Candidates are drawn from 13 crystals of space group P6_3mc, and for each in turn the maximum zone-centre phonon frequency without LO shift is calculated with PBEsol in Quantum ESPRESSO. The aim is a value of 477.79 cm⁻¹, within 30.00 cm⁻¹.

The table below lists the volume per atom for each candidate, taken from earlier calculations.

<table>
<tr><th>candidate</th><th>volume per atom (Å³)</th></tr>
<tr><td>TaGaC2</td><td>13.127</td></tr>
<tr><td>SiGe</td><td>21.204</td></tr>
<tr><td>SnC</td><td>16.004</td></tr>
<tr><td>VAlC2</td><td>11.500</td></tr>
<tr><td>NbGaC2</td><td>13.111</td></tr>
<tr><td>ZnCdSe2</td><td>25.187</td></tr>
<tr><td>TiSi2C3</td><td>11.156</td></tr>
<tr><td>HfGeO4</td><td>25.322</td></tr>
<tr><td>NaSnAs</td><td>26.975</td></tr>
<tr><td>CuCSN</td><td>16.543</td></tr>
<tr><td>TiAlWC</td><td>13.140</td></tr>
<tr><td>HgPbTe2</td><td>39.809</td></tr>
<tr><td>VGaC2</td><td>11.747</td></tr>
</table>

Within crystals of space group P6_3mc, earlier work shows that a lower maximum zone-centre phonon frequency without LO shift is mostly found together with a larger volume per atom, and candidates are chosen accordingly.

The first calculation, for ZnCdSe2, yields 229.46 cm⁻¹. The value lies below the target, so SiGe, whose volume per atom of 21.204 Å³ is smaller, is calculated next, giving 479.82 cm⁻¹. This crystal meets the target within the tolerance and is the one sought, found after two runs.